The question is which of 12 crystals of space group I-4m2 that contain germanium reaches a volume per atom of 20.67 Å³, to within 0.40 Å³. Each candidate is calculated separately with PET-MAD-S 1.6, using UPET.

The table below lists the mean atomic mass of each candidate, which is already known.

| candidate | mean atomic mass (u) |
|---|---|
| SrAuPdGe2 | 107.25 |
| ScGeSbS4 | 52.51 |
| Si12Ge3C | 35.43 |
| Ge5Pb | 95.06 |
| SrZnCuGe2 | 72.36 |
| ZrTi2WGe4 | 82.66 |
| YInMoGeS8 | 52.40 |
| GaGeSbTe4 | 110.64 |
| Sc2GeTe2S2 | 68.84 |
| GeSb2Te4 | 118.08 |
| ScGaGeTe4 | 99.67 |
| Si4Ge | 36.99 |

The choice is guided by earlier results for crystals of space group I-4m2 that contain germanium. In these, the crystals with a higher mean atomic mass mostly also have a larger volume per atom.

We start with GeSb2Te4, which gives 31.80 Å³.

The result is above the target. The next choice is a crystal with a lower mean atomic mass: YInMoGeS8, at 52.40 u. It gives 24.60 Å³.

Too high. Following the rule of thumb, we pick Si12Ge3C, with a lower mean atomic mass of 35.43 u. The result is 19.11 Å³.

Linear estimate from the last two results: mean atomic mass about 40.25 u. The nearest remaining candidate, Si4Ge at 36.99 u, gives 20.64 Å³.

No further crystals need to be checked, because this result is within the tolerance. This crystal is the one that was looked for.